We want to find the pressure at which LaAuGe (P6_3mc) has a volume per atom of 22.83 Å³, to within 0.03 Å³. The calculations are done with PBEsol in the unnamed code. The runs can only be carried out at the following settings: 0, 0.5, 1, 1.5 and 2 GPa.

Run 1 is made at 0 GPa. Result: 22.97 Å³. Known from physics: pressure lowers the volume per atom. With the current value too high, the search moves to 0.5 GPa and obtains 22.83 Å³. The result is within the tolerance, which completes the search. In total we made two runs.